The aim is to find the biaxial strain in the (0001) plane that gives WTeSe (P6_3mc) a mean nearest-neighbour distance of 2.605 Å, to within 0.001 Å. Runs with SevenNet-0+D3(BJ) in SevenNet settle the question. Runs are available only at the following settings: -2.25, -1.5, -0.75 and 0 %.

The search starts at −2.25 %, which gives 2.595 Å. So far the result is too low. It is known that stretching a crystal usually moves its atoms apart, which points the search toward −1.5 %. That run gives 2.598 Å. A linear estimate based on the last two runs suggests +0.25 %. Since 0 % is the nearest setting available, that is where the next run goes. It gives 2.605 Å. This result is close enough to the target of 2.605 Å, and the search stops after three runs.